# Finding the pressure that gives HfSnS4 (P-3m1) a chosen band gap

For HfSnS4 (P-3m1), a band gap of 0.62 eV is targeted, with a tolerance of 0.02 eV. The pressure is varied, and each setting is calculated with PBEsol in CP2K. The crystal structures had been relaxed with PBE+D3(BJ) before these calculations. The calculations are available only at the following settings: 0, 0.5, 1 and 2 GPa.

The first run, at 0 GPa, gives 0.81 eV.

The first run was made at an extreme setting. Its result was too high. This left only the settings on one side as candidates. The next choice was 1 GPa, which gave 0.67 eV.

A larger step in the same direction is needed. The run at 2 GPa gives 0.55 eV.

No available setting gives a result within the tolerance. The target of 0.62 eV is bracketed by the neighbouring settings 1 GPa and 2 GPa. Of these, 1 GPa comes closest, with 0.67 eV. A straight line through the two results meets the target at roughly 1.42 GPa.